Question: which of these 13 crystals that contain scandium reaches an effective electron mass of 0.214 mₑ, within 0.040 mₑ? We answer it with PBEsol in the unnamed code, one candidate per run. Earlier calculations provide one more number per candidate, the band gap. See the table.

```
candidate      structure  band gap (eV)
Sc3AlBN5              Cm            0.7
YSc3Al2N6           C2/m            0.4
YScAl2O6          P2_1/c            3.3
Sr2ScNbO6           Pmm2            1.5
LaLuSc2O6            R32            3.8
ScZnAsSe             R3m            1.3
Y3ScGa4In4N12       P3m1            1.2
ScAl2BiO6         P2_1/c            1.8
ScTaO4             P-4m2            2.6
Sc4Ga3N7            C2/m            0.6
ScAl2InO6         P2_1/c            2.6
ScTa3O9             Pnma            2.7
Lu2ScAlO6          P-6m2            2.9
```

Which candidate comes next? For crystals that contain scandium, earlier results help. A larger band gap there mostly means a larger effective electron mass. We start with ScTaO4. Its effective electron mass comes out as 0.652 mₑ. Too high. We move to a smaller band gap and choose Y3ScGa4In4N12, whose band gap is 1.2 eV. The result is 0.170 mₑ. A straight line through the last two results puts the target at a band gap of about 1.3 eV. Of the crystals left, ScZnAsSe comes nearest, with 1.3 eV. It gives 0.176 mₑ. This matches the target of 0.214 mₑ. The search ends here.